For NbC (rock salt), we look for the biaxial strain in the (001) plane at which the maximum zone-centre phonon frequency without LO shift comes to 530 cm⁻¹, allowing a deviation of 1 cm⁻¹. Each run uses PBE in GPAW 26.7.0. Calculations are available only at the following settings: 0, +0.75, +1.5 and +2.25 %.

The first run, at 0 %, gives 522 cm⁻¹. Here the first result is too low, and it came from an extreme setting. That leaves settings on one side only. Taking +0.75 % next, we obtain 531 cm⁻¹. Since this result is within the tolerance of the target, no further run is needed. For exactly 530 cm⁻¹, interpolation between the runs gives about +0.667 %.